Among 8 crystals that contain arsenic, we seek one whose minimum direct gap is 1.0 eV, to within 0.1 eV. Runs in VASP with OFR2 give the minimum direct gap candidate by candidate.

Each candidate already has a calculated mean nearest-neighbour distance. The values are these:

```
candidate           mean nearest-neighbour distance (Å)
NaMg4As2P (P4/mmm)                                2.721
GaAl3As4 (R3m)                                    2.449
CsNa2As (Heusler)                                 3.299
KMg4As2P (P4/mmm)                                 2.740
Ba2TaAsO6 (Fm-3m)                                 2.192
BAs (R-3m)                                        1.914
RbMg4As2P (P4/mmm)                                2.749
CsMg4As2P (P4/mmm)                                2.763
```

For crystals that contain arsenic, earlier results link a larger mean nearest-neighbour distance to a smaller minimum direct gap in most cases. The search uses this to pick candidates.

1. For KMg4As2P, the first candidate, the calculation gives 1.4 eV.
2. That is too high, so the next candidate has a larger mean nearest-neighbour distance: CsNa2As, at 3.299 Å. It gives 1.0 eV.

This crystal meets the target of 1.0 eV. The search ends after two runs.